Which pressure yields the wanted band gap for MoS2 (P6_3/mmc)

The band gap of MoS2 (P6_3/mmc) should come to 0.53 eV, within 0.02 eV. The pressure that achieves this is sought with LDA (VWN) in FLEUR. These calculations used structures already relaxed with PBE+D3(BJ). Runs are possible only at 0, 1.5, 3 and 4.5 GPa.

Starting at 0 GPa yields 0.69 eV. Already at an end of the range, the first run gave a value that is too high. That leaves settings on one side only. Next is 3 GPa, which gives 0.50 eV. The target lies between the results at 0 GPa and 3 GPa. So 1.5 GPa, between them, comes next. It gives 0.58 eV. With 1.5 GPa and 3 GPa adjacent and the target of 0.53 eV between their results, the search can go no further. Each misses the tolerance. The closer one is 3 GPa, giving 0.50 eV. A line through both results meets the target at about 2.4 GPa.